Goal: which of 13 crystals of space group P4/mmm has an elastic constant C13 of 160.8 GPa, within 8.0 GPa? Elastic constant C13 calculated one candidate at a time, with PBEsol in VASP 6.6.1.

Earlier calculations give the formation energy of each candidate. They are listed below.

```json
[
  {"candidate": "Ga5InN6", "formation energy (eV/atom)": -0.09},
  {"candidate": "Sc2GaCo", "formation energy (eV/atom)": -0.52},
  {"candidate": "NbPtRh2", "formation energy (eV/atom)": -0.62},
  {"candidate": "W3MoO12", "formation energy (eV/atom)": -2.13},
  {"candidate": "NbCoRu2", "formation energy (eV/atom)": -0.15},
  {"candidate": "Zr2BC", "formation energy (eV/atom)": -0.65},
  {"candidate": "Ta2Al5Rh", "formation energy (eV/atom)": -0.26},
  {"candidate": "TiGa", "formation energy (eV/atom)": -0.53},
  {"candidate": "TiMoN2", "formation energy (eV/atom)": -1.13},
  {"candidate": "CsRbI2", "formation energy (eV/atom)": -1.66},
  {"candidate": "NaBi", "formation energy (eV/atom)": -0.31},
  {"candidate": "K2IBr", "formation energy (eV/atom)": -1.72},
  {"candidate": "SrCaPCl", "formation energy (eV/atom)": -1.61}
]
```

Earlier results on crystals of space group P4/mmm: formation energy and elastic constant C13 mostly rise together. A higher formation energy usually means a higher elastic constant C13. This guides which candidate to try. Zr2BC first. Result: 87.1 GPa. Under target, so higher formation energy next. Candidate Ga5InN6, formation energy −0.09 eV/atom. Result: 152.9 GPa. That matches the target of 160.8 GPa. This is the crystal we looked for.